The pressure at which GaIn3As2P2 (Amm2) reaches a given band gap

This part of the data set asks at which pressure the band gap of GaIn3As2P2 (Amm2) reaches 0.72 eV, within 0.01 eV. The answer comes from calculations with GLLB-SC in GPAW. The crystal structures had been relaxed with PBEsol before these calculations were made. The settings covered by the runs are 0, 0.5, 1 and 2 GPa. No other settings can be checked with this data.

The first run, at 0 GPa, gives 0.63 eV. The first run used a setting at one end of the available range, and its value came out too low. Only settings on one side of it remain, so the next run uses 0.5 GPa. It gives 0.68 eV. The last two runs define a straight line that meets the target at about 0.90 GPa. The nearest setting available is 1 GPa, where the calculation gives 0.72 eV. The result is within the tolerance, so the search stops here.

For reference, every run mentioned so far is collected in the following table in the order it was carried out.

| pressure (GPa) | band gap (eV) |
|---|---|
| 0 | 0.63 |
| 0.5 | 0.68 |
| 1 | 0.72 |